The search is for a crystal among 11 crystals of space group R-3m that contain iodine whose elastic constant C13 is 5.49 GPa, within 1.00 GPa. Candidates are calculated one at a time with PET-MAD-S 1.6 in UPET 0.3.1.

For each candidate the formation energy is already known from earlier work of this kind and appears in the table that follows.

```
candidate   formation energy (eV/atom)
Li4AgI5                          -1.28
Cs2Rb2PI                         -0.82
BaSrI2F2                         -2.94
Na3LiI4                          -1.58
Zn2AsI                           -0.22
Hg2AsI                           -0.02
Cs3RbI2Br2                       -2.00
KNaI2                            -1.72
Li4IN                            -0.78
Cd2AsI                           -0.36
Pb2IN                             0.03
```

For crystals of space group R-3m that contain iodine, previous results indicate that the elastic constant C13 is mostly higher where the formation energy is higher. The search uses this to select candidates.

Pb2IN is taken first, with a result of 35.09 GPa. Too high a result calls for a lower formation energy. The choice falls on BaSrI2F2, whose formation energy is -2.94 eV/atom, and it gives 5.90 GPa. The value matches 5.49 GPa within the tolerance, so this is the crystal sought.